Which of 15 crystals that contain silver has a minimum direct gap of 2.003 eV, within 0.100 eV? We calculate the minimum direct gap for one candidate at a time with PBEsol in VASP 6.6.1. The table lists the formation energy of each candidate from earlier calculations.

| candidate | structure | formation energy (eV/atom) |
|---|---|---|
| Ag3Cl2F | I4/mmm | -0.569 |
| CuAgO | P4_322 | -0.264 |
| AgBiO2 | C2/m | -0.798 |
| AlAgSeS | I2_12_12_1 | -0.663 |
| NaSc2AgO4 | C2/m | -2.577 |
| YAgS2 | P3m1 | -1.368 |
| CuAg3S2 | Ibam | -0.030 |
| ScAg2BiS4 | P2/m | -0.714 |
| Ta8Ag2O21 | C2/m | -2.635 |
| CsAgO | Cmcm | -0.789 |
| TaAgN2 | R-3m | -0.369 |
| Cs2LaAgCl6 | Fm-3m | -1.898 |
| Li3Ag2F5 | Immm | -2.107 |
| GaAgHg2S4 | Pmn2_1 | -0.345 |
| ZnAg2SiS4 | I-4 | -0.512 |

The choice follows a trend seen in earlier results for crystals that contain silver. When the formation energy is higher, the minimum direct gap is mostly smaller. The first candidate is AgBiO2. Its minimum direct gap comes out as 1.874 eV. This is too low. So a crystal with a lower formation energy is next: YAgS2, with -1.368 eV/atom. It gives 2.057 eV. This crystal meets the target of 2.003 eV. The search ends here.